We have 11 germanium vacancies. We look for one with a defect formation energy of 0.7 eV, within 0.1 eV. Each candidate is calculated separately with PBE, using the unnamed plane-wave code.

We already know the outward shift of the neighbours of every candidate from earlier calculations. The values are as follows.

| candidate | crystal structure | defect | mean outward shift of neighbours (Å) |
|---|---|---|---|
| W2Si3Ge | Amm2 | Ge vacancy, cell of 35 atoms | −0.07 |
| Ge5Sn3 | Amm2 | Ge vacancy (site 3 of 4), cell of 31 atoms | −0.38 |
| Sc5Ta5Ge6 | Pm | Ge vacancy (site 1 of 6), cell of 31 atoms | −0.01 |
| Si7Ge4Sn | Cm | Ge vacancy (site 1 of 4), cell of 23 atoms | −0.24 |
| GeSn3 | P-4m2 | Ge vacancy, −1.6% biaxial strain in the (001) plane, cell of 31 atoms | −0.51 |
| FeCu2GeS4 | I-42m | Ge vacancy, cell of 31 atoms | 0.04 |
| GeC7 | P-43m | Ge vacancy, cell of 63 atoms | −0.07 |
| GePb2 | I-4m2 | Ge vacancy, cell of 29 atoms | −0.54 |
| ScFeGe | P-62m | Ge vacancy (next to 6 Fe and 3 Sc), cell of 26 atoms | −0.13 |
| LaCu2Ge2 | I4/mmm | Ge vacancy, cell of 24 atoms | −0.17 |
| GeSeS | – | Ge vacancy, sheet, cell of 47 atoms | −0.03 |

What do earlier results tell us? For germanium vacancies, the defect formation energy is mostly higher when the outward shift of the neighbours is larger. We pick candidates with this in mind.

1. Start with the Ge vacancy in GeC7. Its defect formation energy is 2.4 eV.
2. We are too high. A crystal with a smaller outward shift of the neighbours should help. The Ge vacancy in GePb2 has −0.54 Å and gives 0.7 eV.

This matches the target of 0.7 eV, so this crystal is the answer.